Screening crystals that contain sodium for a chosen value of formation energy

I looked for a crystal among 9 crystals that contain sodium whose formation energy is -1.76 eV/atom, allowing 0.07 eV/atom either way, using PBE in VASP on one candidate at a time. Earlier calculations give the following volume per atom for the candidates:

```
candidate	structure	volume per atom (Å³)
NaS	P-62m	22.86
NaMo3O9	P6/mmm	14.05
Na6CS	P-6m2	21.86
NaMo3S3	P6_3/m	19.91
BaNaLi4Si2	P2_1/m	23.08
NaHg4As3	P4/mmm	25.34
K2NaNb3S9	P3m1	23.95
K3Na	Fm-3m	62.69
Na3LiC2O6	Cm	12.10
```

I rely on a trend seen in earlier results for crystals that contain sodium: those with a larger volume per atom mostly have a higher formation energy.

I start with NaHg4As3, which gives 0.04 eV/atom. The result is too high. Next is Na3LiC2O6, whose volume per atom is smaller at 12.10 Å³, and it gives -1.76 eV/atom. This crystal meets the target within the tolerance, and I stopped after two runs.